I ask which of 8 crystals of space group P4/nmm has a maximum instantaneous d-shell moment of 1.903 μB, within 0.020 μB, and calculate the maximum instantaneous d-shell moment for one candidate at a time with PBEsol+DMFT in w2dynamics. Before these calculations I relaxed the crystal structures with a different method, r2SCAN. DMFT describes the paramagnet at 600 K. From earlier calculations, the candidates have the maximum lasting d-shell moments shown here.

```
candidate  max. lasting moment of a d shell (μB)
TaV                                        0.409
TiTaN                                      0.079
VAu                                        0.749
TaCrN                                      0.017
Cr4GaIn                                    0.952
PtRu                                       0.133
NiPtGe                                     0.030
NbPd                                       0.147
```

For crystals of space group P4/nmm, earlier results show that a larger maximum instantaneous d-shell moment mostly comes with a larger maximum lasting d-shell moment. This guides my choice among the candidates. Beginning with TiTaN, I get 1.458 μB. Since the result lies below the target, I choose a candidate with a larger maximum lasting d-shell moment. It is TaV (0.409 μB), and the result is 1.914 μB. So this is the crystal the search was meant to find.